### Biaxial strain in the (001) plane and the density of Nb2InCoS2 (Pm)

The biaxial strain in the (001) plane is varied until the calculated density of Nb2InCoS2 (Pm) comes within 0.010 g/cm³ of 7.156 g/cm³. All runs use PBE in VASP. The admissible settings for a run are limited to -1.5, 0, +1.5 and +3 %.

At 0 %, the first run yields 7.044 g/cm³.

At this stage the result was too low. It is known that stretching a crystal usually lowers its density. Accordingly, the search moved to -1.5 %, where the calculated value was 7.154 g/cm³.

This result lies within the tolerance, and the search ended.